This section searches 12 crystals that contain oxygen for one with an effective electron mass of 0.492 mₑ. A deviation of 0.030 mₑ is allowed. Each candidate is calculated separately with PBEsol in Quantum ESPRESSO. We begin with known values. The following table gives the band gap of each candidate from earlier calculations.

| candidate | structure | band gap (eV) |
|---|---|---|
| BaSr2Ti3O9 | P-3m1 | 1.822 |
| Zr3Hf2O10 | I4/mmm | 3.404 |
| Li8GeSnO8 | Amm2 | 3.237 |
| BaO | rock salt | 1.883 |
| MgZrO3 | Pnma | 4.038 |
| La2TeO2 | I4/mmm | 2.015 |
| LaSb3O8 | Cm | 1.463 |
| Ba2HfTiO6 | Fm-3m | 2.473 |
| BaSr3Sn4O12 | Im-3m | 1.130 |
| ZrGeO4 | Pmma | 2.397 |
| LaInO3 | Pnma | 2.881 |
| MgZn2CdO4 | Ima2 | 0.890 |

Earlier results for crystals that contain oxygen show a trend. Those with a larger band gap mostly have a larger effective electron mass. We use this to guide the choice.

I started with MgZn2CdO4. The calculation gives 0.189 mₑ. Since the value is too low, the search moves to a larger band gap. The next candidate is BaO, with 1.883 eV. It gives 0.491 mₑ. The target of 0.492 mₑ is met within the tolerance. The search over crystals took two runs.